### Finding a target surface energy among films with (001) faces that contain niobium

We look for a crystal with a surface energy of 2.3 J/m², allowing 0.1 J/m², among 9 films with (001) faces that contain niobium. One candidate at a time is calculated with PBE in Quantum ESPRESSO. The following table collects the mean nearest-neighbour distance of the candidates from earlier calculations.

| candidate | crystal structure | film | mean nearest-neighbour distance (Å) |
|---|---|---|---|
| Ti2NbN3(001) | I4/mmm | 12.9 Å | 2.0891 |
| LaNbO4(001) | I4_1/a | 11.7 Å | 1.9653 |
| TiNbO4(001) | P2_1/c | 7.6 Å | 1.9071 |
| Ta2NbSi3Ge3(001) | C2 | 20.1 Å | 2.6106 |
| YNbO4(001) | P2/c | 8.0 Å | 1.9462 |
| Nb(001) | bcc | 21.5 Å | 2.8208 |
| Nb5Sb4(001) | I4/m | 5.4 Å | 2.7597 |
| NbB(001) | Cmcm | 4.8 Å | 2.0662 |
| HfNbO4(001) | P2_1/c | 5.3 Å | 1.9403 |

For films with (001) faces that contain niobium, previous results suggest a simple guide: where the mean nearest-neighbour distance is larger, the surface energy is mostly higher as well. The candidates are picked with this in mind.

First calculated is HfNbO4(001), and the result is 1.0 J/m². The result falls short, and the next choice is Ta2NbSi3Ge3(001), whose mean nearest-neighbour distance of 2.6106 Å is larger. It yields 2.0 J/m². A linear estimate from the last two results places the target near a mean nearest-neighbour distance of 2.8117 Å. The closest remaining candidate is Nb(001), at 2.8208 Å. It gives 2.3 J/m². The search ends with this crystal, after three runs.